Searching crystals of space group R-3 for a wanted electronic permittivity

There are 8 crystals of space group R-3 to choose from. We look for one with an electronic permittivity of 6.9, within 0.1. The electronic permittivity is calculated with PBE+D3(BJ) in VASP, one candidate at a time.

The table below lists the band gap of each candidate from earlier calculations.

| candidate | band gap (eV) |
|---|---|
| SbI3 | 2.0 |
| SbBr3 | 2.3 |
| PI3 | 1.9 |
| LaI3 | 2.8 |
| BiI3 | 2.4 |
| YI3 | 2.6 |
| SbCl3 | 3.4 |
| AsI3 | 2.0 |

For crystals of space group R-3, earlier results link two properties. A larger band gap mostly comes with a lower electronic permittivity. We pick candidates with this in mind.

The first candidate is AsI3. Its electronic permittivity comes out as 8.7.

The last result is too high. We therefore try BiI3, whose band gap of 2.4 eV is larger. This gives 6.8.

The tolerance is met. We have found the crystal we were looking for.